Finding the share of Mg replaced by Cd that gives MgZnO2 (P3m1) a target band gap

For MgZnO2 (P3m1) we ask which share of Mg replaced by Cd gives a band gap of 0.56 eV within 0.09 eV. The answer comes from a series of PBEsol calculations carried out in GPAW. We can only run the calculation at the following settings: 0, 33.3, 66.7 and 100 %.

Our first calculation is at 33.3 %. It gives 1.19 eV.

Since the result is too high and one run gives no direction, we add a run at 66.7 %. It gives 0.61 eV. That is within the tolerance, and the search ends here.